At what pressure does InAuO (Cmme) have a mean nearest-neighbour distance of 2.0929 Å, within 0.0020 Å? Calculations with PBEsol in VASP answer this. Calculations are available only at the following settings: 0, 3, 6 and 9 GPa.

The search begins at 0 GPa, with a result of 2.1190 Å. Given that pressure usually brings the atoms closer together, and that the present result is too high, the search continues with 6 GPa. The value there is 2.0939 Å. Here the result is close enough to 2.0929 Å to fall within the tolerance, which ends the search.